The search covers 10 crystals that contain titanium. For each candidate, the unnamed code calculates the density with HSE12s. The target is 4.89 g/cm³, with a tolerance of 0.10 g/cm³.

For all candidates, the mean atomic mass is known in advance. It is listed in the following table.

```
candidate    structure  mean atomic mass (u)
TiMo3N4          P-3m1                    49
TiWSi4            F222                    57
TiTaSi4           F222                    57
TiAl3       Cu3Au type                    32
Ti3SnO8           Immm                    33
TiSn3O8           Immm                    44
TiSnO4          I4_1md                    38
Ti3In           P4/mmm                    65
Ti2Pb2O5        P4/mmm                    66
Mg2TiGeSe6          R3                    64
```

Earlier results cover crystals that contain titanium. They show that a higher mean atomic mass mostly comes with a higher density. The workflow uses this to pick candidates.

The first calculation is for Ti2Pb2O5. The density is 7.89 g/cm³.

Since the value is too high, the next crystal needs a lower mean atomic mass. TiSn3O8 has a mean atomic mass of 44 u. Its calculated value is 6.46 g/cm³.

The target is lower than this result. The next choice is TiAl3, whose mean atomic mass is lower, at 32 u. It gives 3.46 g/cm³.

A linear estimate from the last two results points to a mean atomic mass of about 38 u. The closest remaining candidate is TiSnO4, with 38 u. Its result is 5.81 g/cm³.

The last two results define a straight line in mean atomic mass. This line meets the target near 36 u. Ti3SnO8 is nearest to that, at 33 u, and gives 5.11 g/cm³.

The search is complete, and it did not find the wanted crystal. Its mean atomic mass should fall between 32 u and 33 u, given the results and the rule used to choose candidates. No remaining candidate falls there. The closest result, 5.11 g/cm³, belongs to Ti3SnO8. This took five runs in all.